This search runs through 10 crystals of space group Cm, one calculation at a time, until one has a density of 3.77 g/cm³, within 0.20 g/cm³. All calculations use r2SCAN in GPAW 26.7.0.

Each candidate comes with a known mean atomic mass, as listed here.

```
candidate   mean atomic mass (u)
Mg2SiGeO6                     25
TaAgW3                       168
Ta2O5                         63
Si5Ge2C3                      32
Ge2Sb2Se5                     87
Al4As3P                       45
LaTa2AlO8                     55
HfTiTa2Si8                    68
WMo2Si5Ge                     65
Ta3Nb3AsP5                    88
```

The choice of candidates is guided by what earlier results show for crystals of space group Cm: a higher mean atomic mass usually comes with a higher density.

The first candidate is Ge2Sb2Se5, whose density comes out at 5.43 g/cm³.

This is too high, so the next candidate should have a lower mean atomic mass: HfTiTa2Si8, with 68 u. It gives 7.45 g/cm³.

Against expectation, the result for HfTiTa2Si8 is further from the target than before. The mean atomic mass is only part of the story, and the search proceeds. To bring the value down toward the target, we take Si5Ge2C3, with a lower mean atomic mass of 32 u. Its result is 3.83 g/cm³.

This is close enough to the target of 3.77 g/cm³, so this crystal is the one the search was looking for, found after three runs.